Among 8 crystals of four elements, I wanted to find one with a maximum zone-centre phonon frequency without LO shift of 340.19 cm⁻¹, allowing 10.00 cm⁻¹. Rather than calculating all of them, I computed the maximum zone-centre phonon frequency without LO shift with PBEsol in the unnamed code for one candidate after another. I list here the mean atomic mass of the candidates, a quantity already available for all of them.

```
candidate           mean atomic mass (u)
Zr2Ta2VN5 (P-6m2)                  66.53
BaPIO2 (Cmcm)                      65.44
Cs2CuAgO2 (C2/m)                   78.21
Zn2AlAuTe4 (I-42m)                108.14
Mg2AlCuSe4 (I-42m)                 56.88
La2TiRuO6 (P4/mmm)                 52.28
MgCdHg3S5 (Imm2)                   89.88
SrZrNi4P4 (C2/m)                   53.75
```

Earlier results for crystals of four elements show that those with a higher mean atomic mass mostly have a lower maximum zone-centre phonon frequency without LO shift. I use this to guide the choice of the next candidate.

1. For SrZrNi4P4, the first candidate, I obtain 417.88 cm⁻¹.
2. This is too high, so I turned to a crystal with a higher mean atomic mass: BaPIO2, whose mean atomic mass is 65.44 u. It gives 678.53 cm⁻¹.
3. With BaPIO2 the value went the wrong way, against the expected tendency. Clearly the mean atomic mass does not settle the matter alone, and the search goes on. Since the value exceeds the target, the next candidate should have a higher mean atomic mass. I chose Zn2AlAuTe4 (108.14 u) and obtained 309.29 cm⁻¹.
4. The result is below the target. Moving to a lower mean atomic mass, I took MgCdHg3S5, at 89.88 u, which gives 343.25 cm⁻¹.

The search is over: this is the crystal that meets the target of 340.19 cm⁻¹.